We want the pressure at which the density of Mg (hcp) reaches 1.96 g/cm³, within 0.01 g/cm³, and we find it with SCAN calculations in VASP 6.6.1. The runs are limited to 0, 2, 4 and 8 GPa, and nothing in between.

At 0 GPa, our first calculation gives 1.80 g/cm³. Right now we are too low. Here the physics helps: pressure raises the density. That points us to 4 GPa, which gives 1.96 g/cm³. That falls inside the tolerance around the target, and we are done after two runs.